Screening crystals of space group Immm for a specified volume per atom

Of 11 crystals of space group Immm, which reaches a volume per atom of 10.6 Å³, within 0.3 Å³? Calculations with LDA in GPAW 26.7.0 answer this, one candidate at a time. The following table gives the known mean atomic mass of each candidate.

| candidate | mean atomic mass (u) |
|---|---|
| NiCu2 | 61.9 |
| HfTa2C3 | 96.1 |
| Pt2W | 191.3 |
| FeNi4 | 58.1 |
| ZrTiSi2O8 | 26.9 |
| Al3Si2 | 27.4 |
| SiGeSn2O8 | 38.8 |
| NiIr2Si6 | 68.0 |
| MgAg2 | 80.0 |
| SiGe3O8 | 31.2 |
| Ba2CuO3 | 64.4 |

Earlier results for crystals of space group Immm show that a higher mean atomic mass mostly goes with a larger volume per atom. This guides the choice of candidates. For Ba2CuO3, the first candidate, the volume per atom is 16.2 Å³. This is too high, so the next candidate has a lower mean atomic mass: ZrTiSi2O8, with 26.9 u. It gives 9.5 Å³. Drawing a straight line through the two most recent results points to a mean atomic mass of roughly 33.1 u. Among the candidates left, SiGe3O8 lies closest, at 31.2 u, and its calculation returned 8.9 Å³. The result for SiGe3O8 moved away from the target, against the rule of thumb, so mean atomic mass is not all that counts. Since the result was too low, the next candidate was chosen with a higher mean atomic mass. This was FeNi4 (58.1 u), which gave 10.2 Å³. The value falls short of the target, so the next candidate has a higher mean atomic mass. NiCu2, at 61.9 u, gives 10.6 Å³. This meets the target within the tolerance, so the search ends here with this crystal.